Locating the biaxial strain in the (001) plane at which MgZnO2 (Cm) reaches a set minimum direct gap

Question: at which biaxial strain in the (001) plane does the minimum direct gap of MgZnO2 (Cm) reach 2.022 eV, within 0.007 eV? We answer it with calculations using LDA in SIESTA. The available settings are -1.5, -0.75, 0, +0.75 and +1.5 %. There are no runs at any other setting.

We start at 0 %. That gives 2.062 eV. Too high, and one run alone gives no direction. At -1.5 % the result is 2.093 eV. On a straight line through the last two results, the target sits at about +1.94 %. At +1.5 %, the nearest setting, we get 2.000 eV. A linear estimate from the last two runs gives about +0.79 %. The closest available setting is +0.75 %, and it gives 2.036 eV. The search ends without a match. The target of 2.022 eV falls between the results for +0.75 % and +1.5 %, which are neighbours, but both miss the tolerance. +0.75 % comes closest with 2.036 eV. Interpolating linearly gives about +1.04 % for the target.